### Finding the strain along [001] under uniaxial stress at which HfPtSi (half-Heusler) has a desired band gap

Calculations with rev-vdW-DF2 in VASP were used to locate the strain along [001] under uniaxial stress at which the band gap of HfPtSi (half-Heusler) came to 1.24 eV, within 0.01 eV. Only the settings 0, +1, +2 and +3 % were available for the calculations.

The starting point was 0 %, with a result of 1.28 eV. With the first result too high at an end of the available range, all remaining candidates lay on a single side. +2 % was tried next and gave 1.21 eV. A linear estimate from the last two runs placed the target near +1.1 %. The run at +1 %, the closest available setting, yielded 1.24 eV. This value fell within the tolerance, so the search was concluded after three runs.